# Target bulk modulus among crystals of space group Pmc2_1 that contain germanium

Which of 11 crystals of space group Pmc2_1 that contain germanium has a bulk modulus of 157.4 GPa within 2.0 GPa is determined by SevenNet-0 calculations in SevenNet 0.13.0, one candidate at a time. Earlier calculations give the volume per atom of each candidate, listed below.

<table>
<tr><th>candidate</th><th>volume per atom (Å³)</th></tr>
<tr><td>Ni3PtGe4</td><td>14.4</td></tr>
<tr><td>NiPdSiGe</td><td>14.3</td></tr>
<tr><td>Co4Si3Ge</td><td>12.1</td></tr>
<tr><td>PtRuSiGe</td><td>15.4</td></tr>
<tr><td>Ni2SiGe</td><td>12.9</td></tr>
<tr><td>CoNiSiGe</td><td>12.7</td></tr>
<tr><td>Ni4Si3Ge</td><td>12.6</td></tr>
<tr><td>Ir4Si3Ge</td><td>14.9</td></tr>
<tr><td>Pd2SiGe</td><td>15.7</td></tr>
<tr><td>Rh2SiGe</td><td>14.7</td></tr>
<tr><td>CoPtSiGe</td><td>14.2</td></tr>
</table>

Among crystals of space group Pmc2_1 that contain germanium, a larger volume per atom has mostly gone with a lower bulk modulus in earlier results. The search uses this as a guide. The first candidate is Pd2SiGe, with a bulk modulus of 122.9 GPa. Too low, so we move to a smaller volume per atom: CoPtSiGe, with 14.2 Å³, gives 137.4 GPa. A linear estimate from the last two results gives a volume per atom of about 12.1 Å³. The closest remaining candidate, Co4Si3Ge at 12.1 Å³, yields 175.8 GPa. A straight line through the last two points meets the target at a volume per atom of about 13.1 Å³, so Ni2SiGe (12.9 Å³) is next. It gives 148.4 GPa. By a straight line through the two latest results, the target lies near a volume per atom of 12.6 Å³. Ni4Si3Ge, at 12.6 Å³, is nearest and gives 156.2 GPa. The result is within tolerance, and the search ends with this crystal after five runs.